Worked exercise: searching crystals that contain caesium for a given minimum direct gap

We are given 11 crystals that contain caesium. We look for one whose minimum direct gap equals 4.63 eV to within 0.10 eV. Each candidate is calculated separately with PW91 in FLEUR MaX-R8.1. All crystal structures had been optimized with PBE before the calculations.

For all candidates, the mean atomic mass is known in advance. The values are as follows.

```
candidate                  mean atomic mass (u)
CsNaCl2 (R-3m)                            56.70
Cs2GeCl6 (Fm-3m)                          61.24
CsHgF3 (cubic perovskite)                 78.10
CsCl (rock salt)                          84.18
Cs2CuAsBr6 (Fm-3m)                        88.37
Cs2PbCl6 (Fm-3m)                          76.19
Cs2CdF4 (I4/mmm)                          64.89
Cs2SiF6 (Fm-3m)                           45.32
Cs2PdCl4 (P4/mmm)                         73.43
Cs2LaAgCl6 (Fm-3m)                        72.53
Cs2LiLaCl6 (Fm-3m)                        62.44
```

Earlier results give us a guide for crystals that contain caesium. In them, the mean atomic mass and the minimum direct gap mostly move in opposite directions. So a higher mean atomic mass points to a smaller minimum direct gap. A first calculation for Cs2CuAsBr6 yields a minimum direct gap of 1.15 eV. This is too low. So we choose a crystal with a lower mean atomic mass: Cs2CdF4, with 64.89 u. It gives 4.68 eV. The result agrees with the target 4.63 eV within the tolerance. The search ends with this crystal after two runs.